Target: an in-plane stress of 4.017 GPa for Ba2NbFeO6 (P4/mmm), within 0.400 GPa. Setting varied: biaxial strain in the (110) plane. Method: PBEsol in VASP 6.6.1. Values are available at -1.6, -0.8, +0.8 and +1.6 %. Other settings have no entries.

The first run, at −0.8 %, gives −2.162 GPa.

So far the result is too low. We know that more stretching needs more tensile stress. This points to +1.6 %, which gives 3.888 GPa. The target is met within the tolerance. The search ends after two runs.